Target: a lattice parameter a of 3.4588 Å ± 0.0030 Å for In2CdGeO6 (P-6m2). Parameter varied: pressure. Method: PBE, VASP 6.6.1. Calculations can be carried out at the following settings only: 0, 4, 8 and 16 GPa.

Run 1, at 4 GPa, gives 3.5085 Å.

At this stage the result is too high, and pressure usually shortens the lattice parameters. Setting 16 GPa is therefore run next. It gives 3.4577 Å.

This is within the tolerance, and the search ends.